My goal was to find, among 12 films with (11-20) faces that contain silicon, one whose density of states near the Fermi level comes to 0.55 states/eV per atom within 0.01 states/eV per atom. I ran r2SCAN calculations in the unnamed plane-wave code for one candidate at a time.

For each candidate, the mean nearest-neighbour distance is known from calculations done before:

```
candidate	crystal structure	film	mean nearest-neighbour distance (Å)
TaSi2(11-20)	P6_222	4.0 Å	2.5176
SiSn2Pb(11-20)	R3m	6.7 Å	2.7176
Si13Sn2C5(11-20)	–	8 Å, Sn at the surface	2.0170
Zr2TaSiC4(11-20)	P3m1	8.5 Å	2.0055
CoNi2PdSi6Ge2(11-20)	–	8 Å, Pd at the surface	2.3432
Si6GeC(11-20)	R3m	9.2 Å	2.1687
Si3Ge3Sn2C2(11-20)	R3m	5.6 Å	2.1413
Si3Ge4C(11-20)	R3m	9.4 Å	2.2116
Co3Ni5Ru2Si20(11-20)	–	9 Å, Ru at the surface	2.3001
W2SiC(11-20)	P-6m2	10.4 Å	2.2226
NbSi2(11-20)	P6_422	4.0 Å	2.5192
CoNiSi4(11-20)	–	9 Å, Co at the surface	2.2892
```

I chose with one rule in mind: for films with (11-20) faces that contain silicon, earlier results show the mean nearest-neighbour distance and the density of states near the Fermi level mostly rise together, so a larger mean nearest-neighbour distance points to a higher density of states near the Fermi level. First up was Co3Ni5Ru2Si20(11-20), at 0.36 states/eV per atom. Too low. Next I took NbSi2(11-20), whose mean nearest-neighbour distance is larger (2.5192 Å), and got 0.55 states/eV per atom. That makes this the crystal I was after, matching 0.55 states/eV per atom closely enough.